The question addressed here is which of 9 crystals that contain antimony has a lattice thermal conductivity at 300 K of 41.5 W/(m K), within 2.0 W/(m K). The lattice thermal conductivity at 300 K is calculated with PBEsol in GPAW 26.7.0 for one candidate at a time. The transverse speed of sound of each candidate, known from earlier calculations, is listed in the following table.

| candidate | transverse speed of sound (km/s) |
|---|---|
| KLi2Sb (Heusler) | 2.312 |
| Al4SbAs3 (I-42m) | 3.058 |
| Al4Sb2AsP (I-42m) | 3.025 |
| AlSb (zinc blende) | 2.618 |
| KNa2Sb (Heusler) | 2.148 |
| AlGa3Sb4 (P-43m) | 2.425 |
| Al2SbP (P-4m2) | 3.195 |
| B2SbAs (P-4m2) | 4.218 |
| AlGa2Sb3 (I-4m2) | 2.443 |

The choice of candidates is guided by earlier results for crystals that contain antimony, in which the lattice thermal conductivity at 300 K is mostly higher where the transverse speed of sound is higher.

The search opens with AlGa3Sb4, for which the lattice thermal conductivity at 300 K comes to 30.4 W/(m K). Because the value is below the target, AlGa2Sb3 is tried next, since its transverse speed of sound of 2.443 km/s is higher. It returns 29.2 W/(m K). The result for AlGa2Sb3 moved away from the target, contrary to the rule of thumb, which shows that the transverse speed of sound is not all that counts. The search nevertheless continues. Because the value is below the target, AlSb is tried next, since its transverse speed of sound of 2.618 km/s is higher. It returns 41.1 W/(m K). It follows that this is the crystal being looked for, found after three runs.